The target is a lattice parameter a of 6.873 Å for MgCu2 (cubic Laves), within 0.010 Å. I varied the pressure and calculated each setting with PBEsol in VASP 6.6.1. At the moment the only settings I can compute are 0, 3, 6, 9 and 12 GPa.

Starting at 12 GPa, I got 6.731 Å. Right now the value is too low. Since pressure usually shortens the lattice parameters, I moved to 9 GPa. The value there is 6.776 Å. The linear estimate from the last two runs is about 2.5 GPa. I used 3 GPa, the closest setting, and got 6.880 Å. This is close enough to 6.873 Å. The search ends after three runs.